The question is simple: for which biaxial strain in the (001) plane does the mean nearest-neighbour distance of MnFeNiPt (Pmmm) come to 2.548 Å, within a margin of 0.004 Å? Calculations with PBEsol in VASP 6.6.1 supply the answer. The choice is limited, as the calculations can be carried out only at -2.4, -1.6, -0.8 and 0 %.

We begin at -2.4 %, which yields 2.519 Å. So far the value is too low. Since stretching a crystal usually moves its atoms apart, the next setting to try is -1.6 %, which gives 2.540 Å.

The change was in the right direction, though too small. Pushing on to -0.8 % gives 2.560 Å. Neither -1.6 % nor -0.8 % will do, although the target of 2.548 Å sits between their results. These are neighbouring settings, so nothing in between is available. The best that can be offered is -1.6 %, at 2.540 Å, while a linear estimate places the ideal setting near -1.28 %.